## Which of the crystals of the CsCl type has the required longitudinal speed of sound

Among 13 crystals of the CsCl type, which has a longitudinal speed of sound of 3.17 km/s, within 0.10 km/s? We calculate the longitudinal speed of sound for one candidate after another with PBEsol in GPAW.

From earlier calculations, the candidates have the following mean nearest-neighbour distance:

| candidate | mean nearest-neighbour distance (Å) |
|---|---|
| LiMg | 2.9598 |
| ZnRh | 2.5809 |
| FeRh | 2.5756 |
| CePt | 3.0408 |
| LaHg | 3.3341 |
| HfZn | 2.8216 |
| YCd | 3.1897 |
| CaHg | 3.2286 |
| SrMg | 3.5802 |
| NbV | 2.7094 |
| LaZn | 3.1958 |
| MgAu | 2.8239 |
| FeCo | 2.4344 |

For crystals of the CsCl type, earlier results indicate that the longitudinal speed of sound is mostly lower where the mean nearest-neighbour distance is larger. The choice of candidates follows this trend. For LaZn, the first candidate, the calculation gives 3.62 km/s. The result exceeds the target. We therefore choose LaHg, whose mean nearest-neighbour distance is larger (3.3341 Å), and obtain 2.84 km/s. Drawing a straight line through the last two points gives a target mean nearest-neighbour distance of about 3.2756 Å. The candidate closest to this is CaHg, with 3.2286 Å. It yields 3.09 km/s. The result meets the target of 3.17 km/s, so this is the crystal that was looked for.